Adjusting biaxial strain in the (110) plane to reach a chosen mean nearest-neighbour distance in WSi2 (I4/mmm)

The task was to determine at which biaxial strain in the (110) plane WSi2 (I4/mmm) has a mean nearest-neighbour distance of 2.5937 Å to within 0.0010 Å. I answered it with LDA runs in GPAW 26.7.0. Only the settings -0.5, 0, +0.5 and +1 % are open to me for calculations.

The first run, at 0 %, gave 2.5807 Å. The value so far is too low. Since stretching a crystal usually moves its atoms apart, I moved to +1 %, which gave 2.5936 Å. The result lies within the tolerance of the target, so no further runs are needed.